# A target density among crystals with the rock-salt structure

The aim is to find, among 9 crystals with the rock-salt structure, one whose density comes to 6.298 g/cm³, within 0.200 g/cm³. I ran mBEEF in VASP for one candidate at a time. I already had the mean atomic mass of each candidate. The list follows.

| candidate | mean atomic mass (u) |
|---|---|
| ZnSe | 72 |
| ZrN | 53 |
| TaP | 106 |
| MgO | 20 |
| AlN | 20 |
| CdS | 72 |
| ZrC | 52 |
| FeO | 36 |
| HgSe | 140 |

The choice of candidates follows earlier results for crystals with the rock-salt structure: there, those whose mean atomic mass is higher mostly have a density that is higher as well. I started with MgO, whose density came out as 3.625 g/cm³. The value lies below the target, so I went on to ZnSe, whose mean atomic mass is higher (72 u). It gave 6.225 g/cm³. The value is close enough to 6.298 g/cm³, so this crystal is the one I wanted, found after two runs.